Among 9 crystals of space group P3m1, I look for one whose effective electron mass is 0.729 mₑ within 0.020 mₑ. Each candidate gets its own PBEsol calculation in VASP 6.6.1.

The table gives the band gap of each candidate, taken from earlier calculations.

| candidate | band gap (eV) |
|---|---|
| Mg3AsP | 1.01 |
| Y3AlN4 | 1.59 |
| TiSiSn2O8 | 3.02 |
| Ca2AsI | 1.83 |
| Mg8Se3S5 | 2.59 |
| YAlIn2N4 | 0.78 |
| Mg3Zn2CdTe6 | 1.10 |
| Zn2PI | 0.74 |
| SrHfS3 | 1.24 |

I choose the next candidate using a trend seen earlier for crystals of space group P3m1: where the band gap is larger, the effective electron mass is mostly larger as well. The search begins with Y3AlN4. Its effective electron mass is 0.325 mₑ. That is too low, so I take a crystal with a larger band gap next: Mg8Se3S5, whose band gap is 2.59 eV. It gives 0.230 mₑ. The result for Mg8Se3S5 moved away from the target, against the rule of thumb, so the band gap is not all that counts. I continue the search. Being too low, this result points to a crystal with a larger band gap. The choice falls on TiSiSn2O8 (3.02 eV), which yields 0.728 mₑ. The result lies within the tolerance, so this crystal is the one sought.